Which of 11 crystals with the rock-salt structure has a mean nearest-neighbour distance of 2.245 Å, within 0.040 Å? Calculations in Quantum ESPRESSO 7.5 with rev-vdW-DF2 answer this, one candidate after another.

We know the mean atomic mass of each candidate in advance. The table shows these values.

```
candidate,mean atomic mass (u)
TaN,97.5
SnS,75.4
TiN,30.9
NbC,52.5
SnSe,98.8
InTe,121.2
SnO,67.4
GeTe,100.1
VN,32.5
TlI,165.6
SnTe,123.2
```

We use a rule from earlier results for crystals with the rock-salt structure. In these crystals, the mean nearest-neighbour distance mostly rises with the mean atomic mass. So a higher mean atomic mass points to a larger mean nearest-neighbour distance.

The first candidate is GeTe. Its mean nearest-neighbour distance comes out at 2.992 Å. The result is too high. The search moves to a lower mean atomic mass. The next candidate is TiN, at 30.9 u. It yields 2.115 Å. By a straight line through the last two results, the target lies near a mean atomic mass of 41.2 u. We take VN, whose mean atomic mass of 32.5 u is closest among those left. It gives 2.050 Å. VN did not bring the value closer to the target. The rule of thumb fails in this case. So the mean atomic mass does not settle everything. We go on with the search. Since the result is too low, the next candidate has a higher mean atomic mass. It is NbC, whose mean atomic mass is 52.5 u. The calculation gives 2.237 Å. This crystal meets the target within the tolerance. No further candidates are needed.